**Matching a chosen effective electron mass among crystals that contain lanthanum: a worked exercise**

Problem: which of 10 crystals that contain lanthanum has an effective electron mass of 0.647 mₑ, within 0.020 mₑ? We calculate the effective electron mass one candidate at a time, with PBE in Quantum ESPRESSO.

We already know the minimum direct gap for every candidate from earlier calculations. They are collected in the following table.

```
candidate   structure  minimum direct gap (eV)
LaIn2BO6          R32                    1.252
La3YO6            R-3                    3.830
LaAgTeSe       P2_1/c                    0.674
La4ZnHgSe8        I-4                    1.448
LaMg2TaO6        C2/m                    3.254
La3AlO6           R-3                    4.003
LaScGa2O6      P4/mmm                    2.411
BaLaGaO4         I4mm                    3.236
LaAl2BiO6         R32                    2.785
La2LuAlO6          Cm                    3.405
```

We can use a trend found in earlier results for crystals that contain lanthanum. In these crystals, the effective electron mass is mostly larger where the minimum direct gap is larger. That guides our choice. First we take LaMg2TaO6. Its effective electron mass is 0.578 mₑ. The last result lies below the target. We pick La3YO6, since its minimum direct gap of 3.830 eV is larger. Its result is 0.639 mₑ. The tolerance is met. We have found the crystal after two runs.